The aim is to find, among 11 films that contain arsenic, one with an electron affinity of 4.23 eV, within 0.03 eV. Candidates are calculated one at a time with PBE in GPAW. Structures used here come from an earlier relaxation with PBEsol.

Each candidate's band gap, known from earlier calculations, is given in the following table.

| candidate | crystal structure | film | band gap (eV) |
|---|---|---|---|
| CdSnAs2(110) | I-42d | 6.5 Å | 0.276 |
| Ga2InSb2As(11-20) | P3m1 | 4.3 Å | 1.252 |
| Ga2In2Sb3As(11-20) | – | 9 Å, As at the surface | 1.062 |
| Ga2In2AsP2N(11-20) | – | 8 Å, N at the surface | 0.998 |
| Al7As5P2(110) | – | 14 Å, P at the surface | 0.796 |
| Al2GaAs2P(100) | Imm2 | 5.9 Å | 0.272 |
| Ga2InAsP2(010) | Imm2 | 18.0 Å | 0.625 |
| In4SbAsP2(010) | Cm | 6.4 Å | 0.432 |
| AlInSbAs(11-20) | R3m | 8.6 Å | 0.903 |
| GaIn2As3(11-20) | P3m1 | 8.4 Å | 0.994 |
| Ga3Sb2As(100) | I-4m2 | 8.5 Å | 0.476 |

Guiding the choice here is a trend from earlier results for films that contain arsenic, in which a larger band gap mostly comes with a smaller electron affinity.

Starting with Ga2InSb2As(11-20), the electron affinity comes out as 3.52 eV. Too low. Next comes Al7As5P2(110), whose band gap is smaller at 0.796 eV, and it gives 4.49 eV. Using a straight line through the last two results, the target band gap is about 0.918 eV. Among the remaining candidates AlInSbAs(11-20) is closest, at 0.903 eV, and yields 4.00 eV. The search ends without a match. Based on the results so far and the rule guiding the search, the wanted crystal should have a band gap between 0.796 eV and 0.903 eV, but none of the untried candidates falls in that range. The closest result was that of AlInSbAs(11-20), at 4.00 eV.